For SiC (P3m1), the question is which strain along [1-100] under uniaxial stress yields a volume per atom of 10.44 Å³ within 0.01 Å³. Calculations with Tersoff, carried out in LAMMPS 22 Jul 2025, provide the answer. It should be kept in mind that the calculations were restricted to 0, +1.2, +2.4 and +3.6 %.

We begin at 0 %, where the calculation yields 10.36 Å³. The current value is too low, and the physics offers a clear guide here: stretching a crystal usually gives it more volume. Following this, the search turns to +1.2 %, where the value is 10.44 Å³. That result is close enough to the target, so no further runs are needed. In total the search took two runs.